Target minimum direct gap: a search through crystals of two elements

This search covers 12 crystals of two elements. It looks for a minimum direct gap of 8.2 eV, within 0.3 eV. Each run is a B3LYP calculation in VASP for a single candidate. Before these calculations, all structures were relaxed with PBEsol.

For each candidate, the mean atomic mass is already known. It is given below.

| candidate | mean atomic mass (u) |
|---|---|
| Lu2O3 (R-3c) | 79.6 |
| RuSe2 (Pnnm) | 86.3 |
| CdSe (wurtzite) | 95.7 |
| BAs (wurtzite) | 42.9 |
| MgS (rock salt) | 28.2 |
| MgO (wurtzite) | 20.2 |
| BaF2 (fluorite) | 58.4 |
| PbF2 (P2_12_12_1) | 81.7 |
| NaF (rock salt) | 21.0 |
| GaSb (zinc blende) | 95.7 |
| SiO2 (P3_221) | 20.0 |
| Si3N4 (P6_3/m) | 20.0 |

For crystals of two elements, earlier results link the mean atomic mass to the minimum direct gap. A higher mean atomic mass mostly means a smaller minimum direct gap. Candidates are chosen accordingly. Run 1: MgO. Result: 5.6 eV. Too low. The next pick is SiO2, whose mean atomic mass is lower, at 20.0 u. It gives 8.2 eV. This crystal is the one sought. The search ends after two runs.